# Determination of the biaxial strain in the (010) plane at which InTlTeSe (Ima2) attains a prescribed band gap

The aim is to find the biaxial strain in the (010) plane that brings the band gap of InTlTeSe (Ima2) to 0.68 eV, within 0.01 eV. This is done by a sequence of calculations with HSE06@PBE in GPAW 26.7.0. The crystal structures had been relaxed beforehand with PBEsol. The settings open to calculation are restricted to -2, -1, 0, +1 and +2 %.

The starting point is +2 %, for which 0.87 eV is found. The first run was made at the outermost setting available, and the value it gave lies above the target. Only settings on one side therefore remain, and the next run is made at 0 %, which gives 0.73 eV.

From a straight line through the two most recent results, the target is expected at about -0.7 %. At -1 %, the closest setting available, 0.68 eV is obtained. With this result the target of 0.68 eV is reached within the tolerance, and the search is ended.